Selection from crystals that contain hafnium on the basis of formation energy

We require a crystal, from 11 crystals that contain hafnium, whose formation energy is -2.959 eV/atom (tolerance 0.090 eV/atom). Each candidate is calculated in turn with VASP at the PBEsol level.

The volume per atom of each candidate is known from earlier calculations and is listed below.

```
candidate     structure  volume per atom (Å³)
Hf3AlC             Cmcm                16.960
Zr3HfPt4Ge4       P-43m                19.150
ZrHf5Al2N2           Cm                16.448
HfCoSi2            Pmmm                13.634
Zr3Hf3SiC2N3         Cm                13.067
Hf2ZnHgO6            R3                12.392
HfTi2WO8             P2                12.319
HfTiNb2O8            Cm                12.373
MgHfAg2Se4        P-3m1                24.087
Hf2TaN3              Cm                11.293
Hf2Si3GeN8           Pm                12.584
```

Earlier results for crystals that contain hafnium show that those with a larger volume per atom mostly have a higher formation energy. This guides the choice of candidates. HfCoSi2 was calculated first and gives -0.463 eV/atom. Since the value is too high, the search moves to a smaller volume per atom and takes HfTi2WO8 (12.319 Å³), which yields -2.900 eV/atom. That matches the target of -2.959 eV/atom, so this is the crystal being looked for.